### Matching a set value of volume per atom in a screen of crystals of the CsCl type

Among 10 crystals of the CsCl type, one with a volume per atom of 32.49 Å³, within 0.80 Å³, was sought. The volume per atom was calculated for one candidate at a time with VASP at the PBE+D4 level.

The following table lists the candidates together with their known mean atomic mass.

| candidate | mean atomic mass (u) |
|---|---|
| ZnAu | 131 |
| PbTe | 167 |
| CuO | 40 |
| PbS | 120 |
| PbSe | 143 |
| GaF | 44 |
| AlRu | 64 |
| SnTe | 123 |
| RbBr | 83 |
| TiCo | 53 |

Among crystals of the CsCl type, a higher mean atomic mass has mostly been found together with a larger volume per atom in earlier results. The choice of the next candidate is guided by this.

The search was started with AlRu. Its volume per atom was found to be 13.20 Å³. A result below the target was obtained, so PbTe was selected, having a higher mean atomic mass of 167 u. The calculation gave 32.34 Å³. This crystal meets the tolerance and is recorded as the result of the search, which required two runs.